### Screening of crystals that contain oxygen for a chosen value of the volume per atom

This search targets a volume per atom of 16.43 Å³ (within 0.30 Å³) among 11 crystals that contain oxygen. I calculate candidates one by one with PBE+U in VASP 6.6.1.

The following table lists the mean atomic mass of all candidates, which is known beforehand.

```
candidate,mean atomic mass (u)
Li4Ni3WO8 (R-3m),32.2
Mn2Te3O8 (C2/c),47.7
Sr2LaCr3O8 (P4/mmm),42.7
TiFe5O8 (R-3m),32.5
Rb2Zn2Fe4O7 (P4_2/mnm),42.5
NiAgAsO4 (Cmcm),43.6
Li4Mn3Cr3O12 (F222),24.6
LiFeOF2 (C2/c),23.4
Tl6FeO4 (P6_3mc),122.4
Sr5CrFe2O10 (Fmm2),42.3
V2SnO5 (Cmc2_1),37.6
```

For crystals that contain oxygen, earlier results indicate that the volume per atom is mostly larger where the mean atomic mass is higher. This guides my choice. Li4Ni3WO8 is calculated first and gives 9.45 Å³. The value lies below the target, so I select Mn2Te3O8, with a higher mean atomic mass of 47.7 u. I find 16.56 Å³. I therefore take this crystal as the one I was looking for, since its result meets the target within the tolerance. In total I made two runs.